Target: minimum direct gap of GaCuO2 (P6_3/mmc) equal to 3.637 eV within 0.010 eV, varying biaxial strain in the (0001) plane. Method HSEsol, code unnamed. Before these calculations, all crystal structures were relaxed with PBEsol. The setting can only take the values 0, +1, +2 and +3 %.

Starting at +3 % gives 3.566 eV. Too low at the extreme setting means the remaining settings are all on one side. The next run uses +2 % and returns 3.639 eV.

That is close enough to 3.637 eV to be within the tolerance, so no further runs are needed. The exact value 3.637 eV lies at about +2.03 %, by interpolation between runs.